Goal: a density of states near the Fermi level of 1.1 states/eV per atom ± 0.1 states/eV per atom among 13 films that contain scandium. Candidates are calculated one by one (PBE, VASP 6.6.1). Each candidate's mean nearest-neighbour distance, taken from earlier calculations, is listed below.

```json
[
  {"candidate": "ScCoSi(010)", "crystal structure": "Pnma", "film": "8.0 Å", "mean nearest-neighbour distance (Å)": 2.374},
  {"candidate": "ScGa(110)", "crystal structure": "CsCl type", "film": "9.5 Å", "mean nearest-neighbour distance (Å)": 2.901},
  {"candidate": "LaSc2Se3(001)", "crystal structure": "–", "film": "9 Å, Sc at the surface", "mean nearest-neighbour distance (Å)": 2.824},
  {"candidate": "Sc4Zr2Al3(11-20)", "crystal structure": "–", "film": "7 Å, Zr at the surface", "mean nearest-neighbour distance (Å)": 2.901},
  {"candidate": "Sc2Al(11-20)", "crystal structure": "P6_3/mmc", "film": "4.9 Å", "mean nearest-neighbour distance (Å)": 2.920},
  {"candidate": "Sc2Co(101)", "crystal structure": "I4/mcm", "film": "4.2 Å", "mean nearest-neighbour distance (Å)": 2.426},
  {"candidate": "ScAg2(100)", "crystal structure": "I4/mmm", "film": "8.9 Å", "mean nearest-neighbour distance (Å)": 2.886},
  {"candidate": "Ca2Sc4Al3(11-20)", "crystal structure": "–", "film": "7 Å, Ca at the surface", "mean nearest-neighbour distance (Å)": 2.902},
  {"candidate": "ScCu2IN2(100)", "crystal structure": "I-4m2", "film": "6.1 Å", "mean nearest-neighbour distance (Å)": 2.128},
  {"candidate": "ScNbSi4(010)", "crystal structure": "Amm2", "film": "7.3 Å", "mean nearest-neighbour distance (Å)": 2.519},
  {"candidate": "ScNb(11-20)", "crystal structure": "WC type", "film": "6.1 Å", "mean nearest-neighbour distance (Å)": 2.797},
  {"candidate": "ScBN2(001)", "crystal structure": "C2/m", "film": "9.8 Å", "mean nearest-neighbour distance (Å)": 1.659},
  {"candidate": "ScZn2(001)", "crystal structure": "I4_1/amd", "film": "5.9 Å", "mean nearest-neighbour distance (Å)": 2.740}
]
```

The choice is guided by earlier results for films that contain scandium: a larger mean nearest-neighbour distance mostly means a higher density of states near the Fermi level. Start with LaSc2Se3(001): 0.7 states/eV per atom. Below the target, so a larger mean nearest-neighbour distance is needed: Sc2Al(11-20), at 2.920 Å, gives 1.9 states/eV per atom. A straight line through the last two results puts the target at a mean nearest-neighbour distance of about 2.856 Å. Nearest among those left is ScAg2(100) (2.886 Å), which gives 0.7 states/eV per atom. Too low. Next is Ca2Sc4Al3(11-20), whose mean nearest-neighbour distance is larger (2.902 Å). Result: 1.1 states/eV per atom. The result meets 1.1 states/eV per atom within the tolerance, and this crystal is the one looked for.